# A screen of crystals of four elements for a chosen band gap

The goal is a band gap of 0.535 eV, within 0.100 eV, among 13 crystals of four elements. Each candidate is calculated in turn, using r2SCAN in GPAW.

Below, each candidate is listed with its formation energy from earlier calculations.

```
candidate     structure  formation energy (eV/atom)
Zn2Al3InO8         R-3m                       -2.54
Nb2Mo2Si5Ge3       Amm2                       -0.32
Sr3HfPb2O9         Cmmm                       -2.43
K2VAgS4            Fddd                       -1.14
ZrSnPb2O6          P4mm                       -2.15
In4SbAsP2            C2                       -0.33
Ta3Si4Ge2C5          Cm                        0.16
ZrTi2Pb3O9         Pmm2                       -2.58
NiRuSiGe         Pmn2_1                       -0.44
TiTaWC3            I4mm                       -0.59
W2MoSi4Ge2         C2/m                       -0.21
TiSn3Se2S6           C2                       -0.69
Cs2AgAuBr6       I4/mmm                       -1.20
```

Earlier results for crystals of four elements show that those with a higher formation energy mostly have a smaller band gap. This guides the choice of candidates. A first run on In4SbAsP2 yields 0.217 eV. Below target, so we choose a lower formation energy. TiTaWC3 (-0.59 eV/atom) gives 0.000 eV. This run on TiTaWC3 went the wrong way, showing that formation energy is not the only factor. We continue the search. Since the result falls short, the next pick has a lower formation energy: K2VAgS4 at -1.14 eV/atom, yielding 1.536 eV. A straight line through the last two results puts the target at a formation energy of about -0.78 eV/atom. Of the candidates left, TiSn3Se2S6 comes nearest with -0.69 eV/atom, and it gives 0.500 eV. This crystal is the one sought, so the search ends after four runs.